To locate the biaxial strain in the (001) plane giving a density of 4.77 g/cm³ (within 0.01 g/cm³) for SiGe3 (P-4m2), a series of Tersoff calculations was run in LAMMPS. The grid of settings comprised -3, -2, -1 and 0 % only.

A first calculation was made at -1 % and gave 4.71 g/cm³. The result was too low. It is known that stretching a crystal usually lowers its density. The search therefore moved to -2 %, and this run gave 4.78 g/cm³. This lay close enough to the target of 4.77 g/cm³, and the search stopped after two runs. The setting at which exactly 4.77 g/cm³ would be reached, interpolated between the runs, was about -1.86 %.